# Finding the pressure that gives TiRu (CsCl type) the wanted mean nearest-neighbour distance

Here we search for the pressure at which the mean nearest-neighbour distance of TiRu (CsCl type) equals 2.6545 Å to within 0.0010 Å, using PBE in CP2K 2026.2. We can only run the calculation at 0, 1.5, 3, 4.5 and 6 GPa.

The starting point is 0 GPa, with a result of 2.6729 Å. With the value too high at this point, the physics helps: pressure usually brings the atoms closer together. Following that, the next setting is 1.5 GPa, which gave 2.6667 Å. Following a straight line through the last two runs, the target falls at about 4.5 GPa. So the next run is at 4.5 GPa, the nearest available setting, giving 2.6549 Å. We have our answer: 4.5 GPa, with a result of 2.6549 Å. That took three runs.